I searched for the pressure at which the mean nearest-neighbour distance of CaHf2W2S6 (P4/mmm) comes to 2.48 Å, with a tolerance of 0.01 Å, running PBEsol in VASP. Runs are only possible at 0, 5, 10 and 15 GPa, so I'll stick to those.

My first run was at 0 GPa, which gives 2.50 Å.

The result so far is too high, and pressure usually brings the atoms closer together. That points to 5 GPa, and the run there gave 2.48 Å.

That is within the tolerance, so I stopped there.